We ask which of 9 crystals that contain zinc has a mean nearest-neighbour distance of 2.480 Å, within 0.020 Å, and calculate the mean nearest-neighbour distance one candidate at a time with MACE-MPA-0 in MACE 0.3.16. For every candidate, we know the mean atomic mass in advance, as the table shows.

| candidate | structure | mean atomic mass (u) |
|---|---|---|
| ZnSe | R3m | 72.2 |
| MnZnCd2S4 | Cm | 59.2 |
| Sr3ZnO4 | Cmmm | 49.0 |
| ZnCd4O5 | I4/m | 59.5 |
| Zn2SnS3 | P3m1 | 57.6 |
| CaZn3O4 | Amm2 | 37.5 |
| CaZnCd2O4 | Pm | 49.3 |
| CaZn2CdO4 | Amm2 | 43.4 |
| BaZnTeSe | R3m | 102.3 |

Earlier work on crystals that contain zinc shows the mean nearest-neighbour distance mostly rising together with the mean atomic mass, so candidates with a higher mean atomic mass are expected to have a larger mean nearest-neighbour distance.

For ZnCd4O5, the first candidate, we obtain a mean nearest-neighbour distance of 2.249 Å.

Since the value lies below the target, we choose a higher mean atomic mass and calculate ZnSe (72.2 u), which gives 2.489 Å.

With this result the search finds its crystal and stops after two runs.